### Finding the pressure that gives KBrO3 (R3m) a chosen minimum optical phonon frequency

Here is our question. At which pressure does the minimum optical phonon frequency of KBrO3 (R3m) reach 122.0 cm⁻¹, within 1.0 cm⁻¹? We answer it with PBEsol calculations in VASP 6.6.1. Only the following settings can be chosen for a run: 0, 1.5, 3 and 4.5 GPa.

Our starting point is 0 GPa. There the calculation gives 99.3 cm⁻¹. A result that is too low at the outermost setting leaves only one direction open. The subsequent run therefore used 1.5 GPa, for which the value was 106.0 cm⁻¹. From the last two runs, a linear estimate gives about 5.1 GPa. The nearest available setting is 4.5 GPa. It yields 122.0 cm⁻¹. The result is close enough to the target of 122.0 cm⁻¹. We can stop the search now.

Here are all the runs from this text, one per row, in the order they were made.

```
pressure (GPa),min. optical phonon at Γ (cm⁻¹)
0,99.3
1.5,106.0
4.5,122.0
```